I wanted to find the pressure at which Hf3Se5S (P3m1) had a maximum zone-centre phonon frequency without LO shift of 320.1 cm⁻¹, to within 0.8 cm⁻¹, and ran PBE+D3(BJ) calculations in GPAW 26.7.0 to find it. Runs were possible at 0, 1, 2 and 4 GPa and at no other settings.

The starting point was 1 GPa, and the run there gave 308.4 cm⁻¹.

Too low, and one point was not enough to know the direction. A second run at 4 GPa gave 320.0 cm⁻¹.

With that run inside the tolerance, the search was complete after two runs.